Matching a target transverse speed of sound within a set of crystals that contain germanium

We have 10 crystals that contain germanium and want the one with a transverse speed of sound of 5.06 km/s, allowing 0.08 km/s. The transverse speed of sound is calculated with rigid-ion Morse in LAMMPS for one candidate at a time. The table below lists the volume per atom for each candidate, taken from earlier calculations.

| candidate | volume per atom (Å³) |
|---|---|
| SiGeSn2O8 (P2_1) | 10.351 |
| Sr2SiGeO6 (P4/mmm) | 10.831 |
| Li2Al2Si3GeO12 (P1) | 10.038 |
| Sr2SiGeO6 (Fm-3m) | 10.828 |
| ZrGe2O6 (P-31m) | 10.447 |
| ZrTiGe4O12 (C2) | 13.519 |
| Ba4Si3GeO12 (P1) | 16.760 |
| Zr2SiGeO8 (I-4m2) | 11.370 |
| Ti2GeO6 (C2) | 18.466 |
| SiGeSn2O8 (Cmmm) | 10.356 |

Among crystals that contain germanium, earlier results show the transverse speed of sound mostly falling as the volume per atom rises: a larger volume per atom usually means a lower transverse speed of sound. This guides the search.

The first candidate is Ti2GeO6, and its transverse speed of sound comes out as 2.66 km/s.

The value is too low, so we choose ZrGe2O6, which has a smaller volume per atom of 10.447 Å³. The calculation gives 5.06 km/s.

We are within the tolerance now, so the search stops here with this crystal after two runs.